To find the pressure that brings the minimum direct gap of Mg2Zn5O7 (R3m) to 1.04 eV (within 0.01 eV), I ran a series of LDA calculations in CP2K 2026.2. I can only run the calculations at 0, 4, 8, 12 and 16 GPa, so the answer has to come from one of those settings.

At 12 GPa the first calculation gives 1.08 eV. That is too high, and one run doesn't tell me which way to go, so I made a second run at 16 GPa. It gives 1.12 eV. A linear estimate from the last two runs gives roughly 8.0 GPa, so the next run was at 8 GPa, the closest I can do, with 1.04 eV. Since this is within the tolerance, I ended the search here.